Determination of the biaxial strain in its plane at which Sn2TeS (single layer) attains a specified ionisation energy

The aim is to find the biaxial strain in its plane at which Sn2TeS (single layer) has an ionisation energy of 4.490 eV, to within 0.020 eV. Calculations were performed with PBE using VASP 6.6.1. Results exist for the settings 0, +1, +2 and +4 % only. Intermediate settings were not computed.

The first run, at 0 %, gives 4.103 eV. A value that is too low at the outermost setting leaves only one direction open. This was the outcome of the first run, and the search continued with +2 %, which gave 4.310 eV. A straight line through the last two runs reaches the target at about +3.7 %. The nearest available setting is +4 %, which gives 4.502 eV. The result is close enough to 4.490 eV, so no further runs are needed. The search took three runs.

The table below summarises the runs described above, listed in the sequence in which they were made.

| strain (%) | ionisation energy (eV) |
|---|---|
| 0 | 4.103 |
| 2 | 4.310 |
| 4 | 4.502 |